## Selecting from crystals that contain cobalt by Debye temperature

Target: a Debye temperature of 508.23 K, within 10.00 K, among 16 crystals that contain cobalt. Candidates are run one by one with PET-OMat-S in UPET. The table lists the volume per atom of every candidate, taken from earlier calculations.

```
candidate      structure  volume per atom (Å³)
Al4Co2CuRu        I4/mmm                  12.5
VMn3Fe4Co4Si4      P-43m                  11.1
Co4NiRuGe4        P4/mmm                  12.4
Co2PdRuGe4            Pm                  14.6
Co2IrSi6            Immm                  13.8
HfCo4Ge6           I-42m                  15.0
SmCoPF            P4/nmm                  14.5
Co2NiIr             R-3m                  12.1
NbCoRuMo            Pmmm                  14.5
CoCuSn2            P-3m1                  18.1
TaCo4Mo            F-43m                  12.3
TiNbCo4              R3m                  12.4
TiAlCoRh            P4mm                  13.5
RbKCo2F6           Fm-3m                  14.3
FeCoSiGe            P2_1                  11.7
MnAlInCo            Imma                  14.4
```

Earlier results show a pattern for crystals that contain cobalt. Those with a larger volume per atom mostly have a lower Debye temperature, which guides the next pick.

First: CoCuSn2, with a Debye temperature of 262.76 K. Too low, so next is TiAlCoRh, with its smaller volume per atom (13.5 Å³). It comes out at 428.06 K. A straight line through the last two results puts the target at a volume per atom of about 11.3 Å³. Of those left, VMn3Fe4Co4Si4 comes nearest (11.1 Å³) and gives 550.88 K. Joining the last two results by a straight line points to a volume per atom of about 11.9 Å³. Among the rest, Co2NiIr, at 12.1 Å³, is closest. Its result is 435.62 K. A linear estimate gives a volume per atom of about 11.5 Å³. The closest remaining candidate is FeCoSiGe, at 11.7 Å³, with 511.83 K. With this result the search is complete: this crystal meets 508.23 K.